**Search over pressure for a target volume per atom of BaZrO3 (cubic perovskite)**

Runs with LDA in SIESTA 5.4.2 were carried out on BaZrO3 (cubic perovskite) to find the pressure that gives a volume per atom of 14.09 Å³, within 0.02 Å³. The choice of setting is confined to 0, 1.5, 3 and 4.5 GPa, as runs cannot be performed anywhere else.

A first run was made at 0 GPa, giving 14.31 Å³.

The result so far is too high. Given that pressure lowers the volume per atom, the appropriate next setting is 3 GPa, and the value obtained with it is 14.08 Å³. As the target is reached within the tolerance, the search is stopped. Two runs were made in all.